Setting the mean nearest-neighbour distance of InSb (zinc blende) by varying the strain along [111] under uniaxial stress

At which strain along [111] under uniaxial stress does the mean nearest-neighbour distance of InSb (zinc blende) come to 2.8765 Å, within 0.0006 Å? This question is answered here with rev-vdW-DF2 calculations in CP2K. Only the settings -1.2, 0, +1.2 and +2.4 % were available for the runs.

At −1.2 %, the first calculation gives 2.8612 Å.
It is known that stretching a crystal usually moves its atoms apart. As the current value was too low, this pointed towards 0 %, and that run returned 2.8752 Å.
The previous step went the right way without getting far enough, and so the next run at +2.4 %, further on, gives 2.8815 Å.
The target lies between the results at 0 % and +2.4 %, so the next run was made at +1.2 %, between the two, and it gives 2.8783 Å.
Neither 0 % nor +1.2 % meets the tolerance, although the target of 2.8765 Å lies between their results and the two settings are neighbours. The closest result is 2.8752 Å, from 0 %. Drawing a straight line between both results gives about +0.5 % for the target.

The table below lists all of the runs described above, in the order in which they were carried out.

| strain (%) | mean nearest-neighbour distance (Å) |
|---|---|
| −1.2 | 2.8612 |
| 0 | 2.8752 |
| 2.4 | 2.8815 |
| 1.2 | 2.8783 |